### Searching crystals of the CsCl type that contain magnesium for a target density of states near the Fermi level

Here we go through 9 crystals of the CsCl type that contain magnesium, calculating the density of states near the Fermi level of one at a time with WC in GPAW, until one reaches 1.11 states/eV per atom within 0.03 states/eV per atom. The volume per atom of each candidate is known from previous calculations and is given in the table.

| candidate | volume per atom (Å³) |
|---|---|
| MgPd | 15.6 |
| LiMg | 20.2 |
| MgIn | 22.6 |
| MgSc | 22.6 |
| LuMg | 24.8 |
| LaMg | 29.9 |
| YMg | 26.5 |
| MgAg | 17.8 |
| MgMn | 15.6 |

Among crystals of the CsCl type that contain magnesium, a larger volume per atom has in earlier results mostly gone with a higher density of states near the Fermi level, and we use this to pick the next candidate.

First we calculate YMg and obtain 1.25 states/eV per atom. Since the value is too high, we move to LuMg, which has a smaller volume per atom (24.8 Å³). The result is 1.12 states/eV per atom. This crystal is the one we were looking for.